**Zn2SeS (P3m1): lattice parameter a controlled by pressure**

A series of PBE calculations with the unnamed plane-wave code was used to identify the pressure at which the lattice parameter a of Zn2SeS (P3m1) comes to 3.93 Å, within 0.01 Å. Calculations are available only at the following settings: 0, 1, 2 and 3 GPa.

The search started at 2 GPa with a result of 3.91 Å.

Because pressure usually shortens the lattice parameters, a value that is too low indicates on which side the target lies. The next run was therefore made at 0 GPa and yielded 3.95 Å.

The straight line through the last two points meets the target at roughly 1.0 GPa. We therefore ran 1 GPa, the nearest available setting, and obtained 3.93 Å.

With the target of 3.93 Å reproduced within the tolerance, the search is complete.